We search 14 crystals of space group Cmmm that contain oxygen for a mean nearest-neighbour distance of 1.968 Å, within 0.010 Å, calculating one candidate after another with r2SCAN in the unnamed code.

We already have the mean atomic mass of each candidate, shown below.

```
candidate,mean atomic mass (u)
LuMoO4,55.82
TiNbCr2O8,31.06
ZrTi2Pb3O9,63.50
HfSi2SnO8,40.11
SiSn3O8,42.68
FeSbO4,40.27
ZrHf2Pb3O9,80.92
Mg3ZnO4,25.29
SrCd2O3,60.07
TaBiO4,75.65
LaWO4,64.46
Ba2SrSn3O9,57.49
VSnO4,38.94
TiIrO4,50.68
```

The choice follows a trend seen for crystals of space group Cmmm that contain oxygen. Earlier results show that a higher mean atomic mass mostly comes with a larger mean nearest-neighbour distance.

The first calculation, for TiNbCr2O8, gives a mean nearest-neighbour distance of 1.947 Å. The result falls short, so we pick VSnO4, whose mean atomic mass is higher at 38.94 u. We get 1.943 Å. That run for VSnO4 moved away from the target. Mean atomic mass does not settle it by itself, and we carry on. Since that is too low, we choose SiSn3O8, with a higher mean atomic mass of 42.68 u, and obtain 1.904 Å. The result for SiSn3O8 moved away from the target, against the rule of thumb, so mean atomic mass is not all that counts. We continue. Since that is too low, we choose TiIrO4, with a higher mean atomic mass of 50.68 u, and obtain 1.972 Å. So this crystal is the one we were looking for.